A screen of elemental crystals for a target Debye temperature

The question is which of 10 elemental crystals has a Debye temperature of 431.62 K, within 20.00 K. The Debye temperature is calculated for one candidate at a time with PBE in SIESTA 5.4.2.

Earlier calculations give the mean nearest-neighbour distance of each candidate. The table lists these values.

| candidate | mean nearest-neighbour distance (Å) |
|---|---|
| C (I4/mmm) | 1.5357 |
| Mo (bcc) | 2.7413 |
| Ru (hcp) | 2.6636 |
| Au (Cmcm) | 2.9110 |
| Si (diamond) | 2.3784 |
| Ti (fcc) | 2.9128 |
| Al (P6_3/mmc) | 2.8444 |
| Au (I4/mmm) | 2.9421 |
| Ba (bcc) | 4.1912 |
| Cd (fcc) | 3.1710 |

Among elemental crystals, a larger mean nearest-neighbour distance mostly goes with a lower Debye temperature. This rule comes from earlier results. It is used to pick the next candidate.

The search starts with Ru. The result is 550.84 K.

The value is too high. The search moves to a larger mean nearest-neighbour distance. For Al, with 2.8444 Å, the result is 443.31 K.

The crystal matches the target within the tolerance. No further candidates are needed.